The aim here is to find the thickness of a film with (001) faces at which ZnS (P4_2/mnm) attains a minimum direct gap of 2.359 eV, to within 0.030 eV. The answer comes from calculations with PBEsol, run in VASP. Calculations are available only at the following settings: 3.8, 7.6, 11.4 and 15.2 Å.

At 7.6 Å, the starting point, the calculation returns 2.626 eV.

The value exceeds the target. Since one point alone gives no direction, a further run follows at 11.4 Å, yielding 2.434 eV.

The change was in the right sense but too small, and the search proceeds further, to 15.2 Å, where the result is 2.361 eV.

With this result inside the tolerance, the search is complete after three runs.